Finding a prescribed gap between filled and empty levels within point defects in crystals that contain chlorine

Which of 9 point defects in crystals that contain chlorine has a gap between filled and empty levels of 6.85 eV, to within 0.20 eV? To answer this, the gap between filled and empty levels is calculated for one candidate at a time, with r2SCAN+D3(BJ) in the unnamed plane-wave code.

The following table shows the distance to the site's neighbours of the candidates, as found in earlier calculations.

```
candidate	crystal structure	defect	mean distance to neighbours (Å)
Sn2AsPCl2	Pm	12.5% S	2.54
CdCl2	P-4m2	Cu-doped, cell of 24 atoms	2.25
Al2PBrCl2	P2/m	Ti-doped, cell of 24 atoms	2.43
SbI3Cl8	P-1	Se-doped, cell of 36 atoms	2.45
ZrI2Cl2	P2/c	Se-doped, cell of 30 atoms	2.67
CaCl2	R-3m	Br-doped, cell of 48 atoms	2.88
Hg3Bi2S2Cl8	C2/m	25% Pb	2.83
BeCl2	Ibam	Br-doped, cell of 30 atoms	2.18
K3I2Cl	P-3m1	Te-doped, cell of 24 atoms	3.50
```

Within point defects in crystals that contain chlorine, earlier calculations suggest that a larger distance to the site's neighbours usually comes with a smaller gap between filled and empty levels. That tendency guides which candidate is tried next.

1. For the first candidate, Se-doped SbI3Cl8, the gap between filled and empty levels comes out at 0.72 eV.
2. As the result lies below the target, the next choice is Br-doped BeCl2, with a smaller distance to the site's neighbours of 2.18 Å. It gives 6.78 eV.

This crystal is therefore the one we were looking for, and no further candidates need checking.